At which biaxial strain in the (0001) plane does the minimum optical phonon frequency of Na2PdC2 (P-3m1) come to 91.4 cm⁻¹, within 0.5 cm⁻¹? I used PBEsol calculations in VASP to find out. My runs can be set up at -2, -1, 0, +1 and +2 % and nowhere else.

A first calculation at 0 % gives 87.3 cm⁻¹.

Too low, but from one run alone I could not tell which way to move. A second run at -1 % gives 89.4 cm⁻¹.

The linear estimate from the last two runs is about -2.0 %. I used -2 %, the nearest setting available, and it gives 91.5 cm⁻¹.

The result meets the target of 91.4 cm⁻¹ within the tolerance, so the search ends after three runs.